For SnPbCl4 (R-3m), the question is which biaxial strain in the (11-20) plane brings the band gap to 2.862 eV within 0.007 eV. Calculations with PBE in FLEUR MaX-R8.1 were used to find out. In practice, runs were possible at the following settings and no others: -3.6, -2.4, -1.2 and 0 %.

Starting at 0 % gives a value of 2.998 eV. The first run used the setting at one end of the available range, and the value it gave was too high. This meant that only the settings on one side of it were left to try, so the next run used -2.4 %, which gave 2.903 eV. A linear estimate from the last two runs puts the target at roughly -3.4 %, so the next run was at -3.6 %, the closest setting available. It gives 2.861 eV. This lies close enough to the target of 2.862 eV, and the search was therefore stopped after three runs.

All the calculations mentioned so far are collected in the table below, in chronological order.

```
strain (%)	band gap (eV)
0	2.998
-2.4	2.903
-3.6	2.861
```